PbI2 (P6_3mc): number of layers required for a given electron affinity

Problem: at which number of layers does the electron affinity of PbI2 (P6_3mc) reach 3.82 eV, within 0.01 eV? Calculations with r2SCAN+rVV10 in VASP answer this. Before these calculations, the structures were relaxed with r2SCAN+D3(BJ). The calculations are restricted to the settings 1, 2, 3 and 4 layers.

A first calculation at 2 layers returns 3.77 eV. This is too low. One run does not show which way to go, so a second run is made at 3 layers. It gives 3.80 eV.

Right direction, too short a step. The next run, at 4 layers, gives 3.82 eV. The result lies within the tolerance, and the search stops here, after three runs.